The aim here is to find the strain along [001] under uniaxial stress at which GaCuSe2 (P4/mmm) has a uniaxial stress of -3.60 GPa, within 0.30 GPa. The calculations use PET-MAD-S 1.6 in UPET. Keep in mind that results exist only at -3, -1.5, +1.5 and +3 %.

At +3 %, the first result is 2.33 GPa. So far the result is too high. We know that more stretching needs more tensile stress, so the search moves to -1.5 %. That run gives -1.64 GPa. From the last two runs, a linear estimate gives roughly -3.7 %. The next run is at -3 %, the nearest available, and gives -3.70 GPa. That result is within the tolerance, which ends the search.

For reference, this is the full set of runs, in the order in which we made them.

| strain (%) | uniaxial stress (GPa) |
|---|---|
| 3 | 2.33 |
| -1.5 | -1.64 |
| -3 | -3.70 |